We want to find the share of Si replaced by Ga at which the lattice parameter a of HfSi2 (Cmcm) comes to 3.6554 Å, to within 0.0006 Å, using PET-OMAD-S calculations in UPET. The setup allows runs at 0, 2.78, 5 and 12.5 % only, and nothing in between.

At 5 %, the starting point, the result is 3.6573 Å.

This is too high. A single run says nothing about which way the value moves, so we tried 2.78 % as well and got 3.6555 Å.

The value is within the tolerance, and we stopped the search at this point, after two runs in total.